# Finding the biaxial strain in the (0001) plane that gives MoTeSe (P-3m1) a chosen minimum direct gap

For MoTeSe (P-3m1), the minimum direct gap depends on the biaxial strain in the (0001) plane. The search seeks a minimum direct gap of 1.26 eV, within 0.01 eV. The calculations use GPAW 26.7.0 with LDA. Before the calculations, all structures were relaxed with PBE+D3(BJ). Runs can be made at 0, +1, +2 and +3 % only.

A first calculation at +1 % yields 1.18 eV. This is too low. One run does not show which way to go. A second run is made at +2 %. It gives 1.10 eV. A straight line through the last two runs reaches the target at about 0.0 %. The nearest available setting is 0 %. It gives 1.26 eV. This is within the tolerance, and the search ended.

The table below lists all runs described above, in the order in which they were made.

| strain (%) | minimum direct gap (eV) |
|---|---|
| 1 | 1.18 |
| 2 | 1.10 |
| 0 | 1.26 |